This memo tracks a search through 13 crystals that contain titanium for a formation energy of −1.29 eV/atom, within 0.03 eV/atom. Each candidate is run separately with PBE+D3(BJ) in GPAW 26.7.0. From earlier calculations, the candidates have the following values of mean nearest-neighbour distance:

```
candidate     structure  mean nearest-neighbour distance (Å)
HfTiSn3Se5S5       P3m1                                 2.60
Ti3VS8             P2/m                                 2.39
TiWSe3S            P3m1                                 2.50
TiTaSnS6           P3m1                                 2.48
TiSn2Se6            R-3                                 2.62
TiN              I4/mmm                                 2.05
ZrTiTe4           P-3m1                                 2.82
TiSn3Se6S2         P3m1                                 2.64
TiWTe2S2          P-6m2                                 2.60
TiTaSe2S2         P-6m2                                 2.51
ZrTiI8               P2                                 2.72
Ti2TeS3            P3m1                                 2.48
TiSnS4            P-3m1                                 2.50
```

The choice is guided by earlier results for crystals that contain titanium, where a larger mean nearest-neighbour distance usually came with a higher formation energy.

1. Starting with ZrTiI8, we get a formation energy of −1.17 eV/atom.
2. The result is above target, so a smaller mean nearest-neighbour distance is called for. TiSn2Se6 has 2.62 Å and comes out at −0.55 eV/atom.
3. The result for TiSn2Se6 moved away from the target, against the rule of thumb, so mean nearest-neighbour distance is clearly not the whole story. We carry on. Since the value is too high, we try TiN, which has a smaller mean nearest-neighbour distance of 2.05 Å. Result: −1.44 eV/atom.
4. We fell short, so the next pick has a larger mean nearest-neighbour distance. That is Ti3VS8, with 2.39 Å, giving −1.30 eV/atom.

That matches the target of −1.29 eV/atom, and the search ends with this crystal.